Calculations with PBE in VASP are used to determine the pressure at which CsCrP2Se7 (C2) attains a lattice parameter a of 9.143 Å, to within 0.006 Å. The search is confined to the settings 0, 0.5, 1, 1.5 and 2 GPa, since these are the only ones at which a run can be made.

We begin at 0 GPa, where the calculation gives 9.228 Å.
It is known that pressure usually shortens the lattice parameters. With the current value too high, this fixes the side on which the search must continue, and the run with 1 GPa returned 9.159 Å.
This is closer, though not yet close enough, so we continue in the same direction to 1.5 GPa, where the result is 9.129 Å.
The search therefore stops here. The target value 9.143 Å lies between the results for the adjacent settings 1 GPa and 1.5 GPa, but both miss it by more than the tolerance allows. The better of the two is 1.5 GPa, with 9.129 Å, while a straight line through both results meets the target at approximately 1.27 GPa.